At what strain along [1-100] under uniaxial stress does the volume per atom of HfTaAl3C4 (P-6m2) come to 11.219 Å³, to within 0.008 Å³? I looked for it with PBEsol, run in the unnamed code. Any run would have to use one of -1.6, -0.8, 0, +0.8 and +1.6 %.

Starting at 0 %, I got 11.303 Å³. Right now the value is too high. Since stretching a crystal usually gives it more volume, I moved to -0.8 %. The value there is 11.261 Å³. The linear estimate from the last two runs is about -1.60 %. I used -1.6 %, the closest setting, and got 11.221 Å³. This one is within the tolerance. The search is finished.

Here are all the runs, in the order I made them.

| strain (%) | volume per atom (Å³) |
|---|---|
| 0 | 11.303 |
| -0.8 | 11.261 |
| -1.6 | 11.221 |